Looking for the share of In replaced by Al that gives In2O3 (R-3c) an effective electron mass of 0.393 mₑ (within 0.003 mₑ). Using r2SCAN+rVV10 in VASP 6.6.1. Note on geometry. Relaxed earlier with r2SCAN, a different method. Settings are limited to 0, 25, 50, 75 and 100 %. Other values cannot be run.

Started at 0 %. Result: 0.183 mₑ. Too low at the first run, which sat at the edge of the settings. So we can only go one way. The next run uses 50 %. Result: 0.311 mₑ. By a straight line through the last two points, the target lies at about 82 %. The run at 75 %, the closest setting available, gives 0.386 mₑ. Right direction, not far enough. Next: 100 %. It gives 0.393 mₑ. The result is within the tolerance. The search is finished after four runs.